The question considered here is at which thickness of a film with (11-20) faces the band gap of CdTe (wurtzite) reaches 2.05 eV, to within 0.03 eV. It is answered by calculations with HSE06@PBE in GPAW 26.7.0. These calculations start from structures that had been relaxed with PBE. Calculations can be performed only at the following settings: 7, 9.3, 11.7 and 14 Å.

Starting at 7 Å, one obtains 2.41 eV. The next run uses 9.3 Å and gives 2.21 eV. It was chosen because the first run, at a setting at one end of the range, had given a value that was too high, which left only settings on one side.

Proceeding further in the same direction, the next run is made at 14 Å. It gives 1.91 eV. As 9.3 Å and 14 Å give results on opposite sides of the target, the next run is placed between them, at 11.7 Å. Its result is 2.04 eV. The result is thus close enough to the target, and the search is complete after four runs.